The task is to find the biaxial strain in the (10-10) plane at which K2PdC2 (P-3m1) has a mean nearest-neighbour distance of 2.0777 Å, to within 0.0020 Å. The answer is sought through r2SCAN calculations in GPAW. The available runs are limited to the settings -2.25, -1.5, -0.75 and 0 %.

At 0 %, the starting point, the result is 2.1017 Å. It is known that stretching a crystal usually moves its atoms apart. With the current value too high, the appropriate next setting is therefore -1.5 %, giving 2.0827 Å. Since the last step helped but fell short, the setting is taken further, to -2.25 %, where the result is 2.0732 Å. Settings -2.25 % and -1.5 %, which are neighbours, give results either side of 2.0777 Å, and neither lies within the tolerance, so no setting is found. The closest result is that of -2.25 %, namely 2.0732 Å. A straight-line estimate puts the target at about -1.89 %.

The following table gives every run, in the sequence in which it was performed.

```
strain (%)  mean nearest-neighbour distance (Å)
0                                        2.1017
-1.5                                     2.0827
-2.25                                    2.0732
```